Here, 11 crystals that contain antimony are candidates for a volume per atom of 12.2 Å³, with a tolerance of 0.6 Å³. Their volumes per atom are calculated singly with PBE+U, run in VASP, until one fits.

The candidates are listed below together with their mean atomic mass, which is known beforehand.

| candidate | structure | mean atomic mass (u) |
|---|---|---|
| Cr2Al2Sb2O9 | Pbam | 36.4 |
| Cr7SbO12 | Cm | 33.9 |
| EuAg2Sn3Sb | Pnma | 120.8 |
| Gd10NiSb5 | I422 | 140.0 |
| Gd4HfSb9 | P4/n | 136.0 |
| Cr4CdSb3O12 | Im-3 | 43.9 |
| Gd2FeSbO7 | Imma | 54.9 |
| Sr5Cr2SbO10 | I4/mmm | 45.8 |
| VSbO2F2 | C2/c | 40.4 |
| Fe2Sb2O7 | I4_1/amd | 42.5 |
| GdAu2Sb2 | P2_1/m | 158.9 |

Previous results for crystals that contain antimony reveal that the mean atomic mass and the volume per atom tend to rise together, those with a higher mean atomic mass mostly having a larger volume per atom. This helps to narrow the search.

Calculated first, Gd4HfSb9 has a volume per atom of 28.5 Å³. The last result lies above the target, which points to a crystal with a lower mean atomic mass. Cr7SbO12, at 33.9 u, produces 10.7 Å³. A linear estimate from the last two results gives a mean atomic mass of about 42.5 u. Fe2Sb2O7 is nearest among those left. Its mean atomic mass is 42.5 u, and it gives 12.2 Å³. This is the crystal the search was meant to find, and it took three runs to reach it.